## Screening crystals that contain bismuth for a target longitudinal speed of sound

We look for a crystal with a longitudinal speed of sound of 4.9 km/s, within 0.1 km/s, among 12 crystals that contain bismuth. Each candidate is calculated separately with PBEsol, using VASP 6.6.1.

Earlier calculations provide the volume per atom for every candidate. These values are collected in the following table.

| candidate | structure | volume per atom (Å³) |
|---|---|---|
| Cu2SnBi | P-6m2 | 19.66 |
| Y2BiAs | P4/mmm | 27.13 |
| YBiO3 | P-3m1 | 14.25 |
| TaNbBi2 | Imm2 | 22.35 |
| CaMg2Bi2 | P-3m1 | 29.45 |
| Ca3Bi2 | P-3m1 | 33.78 |
| In4BiP3 | P-43m | 28.19 |
| VFeBi | half-Heusler | 16.75 |
| YNiBi | half-Heusler | 21.74 |
| GaAu2BiO4 | P-3m1 | 14.45 |
| Sc4Bi3Sb | Pm-3m | 25.80 |
| Al4Bi2SbAs | P-42m | 28.80 |

Among crystals that contain bismuth, a larger volume per atom has mostly gone together with a lower longitudinal speed of sound in earlier results, and the search uses this as a guide.

For Sc4Bi3Sb, the first candidate, the result is 3.8 km/s.

The value is below the target. The next candidate therefore has a smaller volume per atom: YBiO3, at 14.25 Å³, gives 4.9 km/s.

The value of 4.9 km/s for YBiO3 satisfies the target of 4.9 km/s, and the search is complete after two runs.